Tuning the transverse speed of sound of YS (rock salt) by varying the share of S replaced by Se

The task is to find the share of S replaced by Se at which YS (rock salt) has a transverse speed of sound of 3.1 km/s, within 0.1 km/s. The calculations are carried out with PBEsol in Quantum ESPRESSO. Calculations are possible at 0, 25, 50 and 75 %, but not at any setting in between.

The first calculation is made at 75 % and gives 2.5 km/s. At the extreme setting the value is too low. With no setting further out to try, the search has to continue on the opposite side, and 50 % is the next candidate. Its result is 2.7 km/s. A linear estimate from the last two runs puts the target at about 0 %. The nearest setting we can use is 0 %, giving 3.1 km/s. As this falls within the tolerance, we stop the search, having made three runs in total.